Question: at which biaxial strain in the (100) plane does the volume per atom of FeCoNi (I4mm) reach 10.75 Å³, within 0.03 Å³? Answered with SevenNet-0 calculations in SevenNet. Calculations can be done at -2, -1, +1 and +2 % only.

Starting at +1 %, the result is 11.07 Å³. The last result is too high, and stretching a crystal usually gives it more volume. The next run therefore uses -1 % and gives 10.73 Å³. This meets the target within the tolerance, and no further runs are needed. An interpolation between runs gives about -0.88 % for exactly 10.75 Å³.